**Finding a crystal with a given Fermi velocity among crystals that contain beryllium**

The task is to find, among 8 crystals that contain beryllium, a crystal with a Fermi velocity of 6.44 ×10⁵ m/s. The tolerance is 0.20 ×10⁵ m/s. The calculations use optB88-vdW in SIESTA, one candidate at a time. The following table gives one known value per candidate, the mean atomic mass.

```
candidate  structure  mean atomic mass (u)
BeSiAs2        P-6m2                  46.7
BeSiP2         P-6m2                  24.8
BeAgPt2      Heusler                 126.8
BePt2Si      Heusler                 106.8
BeGaPt2      Heusler                 117.2
BeNi       CsCl type                  33.9
BeAu2         I4/mmm                 134.3
BePt2Ge      Heusler                 118.0
```

Earlier results for crystals that contain beryllium show a pattern. Those with a higher mean atomic mass mostly have a higher Fermi velocity. This guides our choice among them. The first crystal tried is BePt2Si. The result is 7.31 ×10⁵ m/s. Since the result is too high, the next candidate has a lower mean atomic mass. It is BeSiAs2, whose mean atomic mass is 46.7 u. The calculation gives 6.34 ×10⁵ m/s. This is within the tolerance of the target. This crystal is the one we were looking for.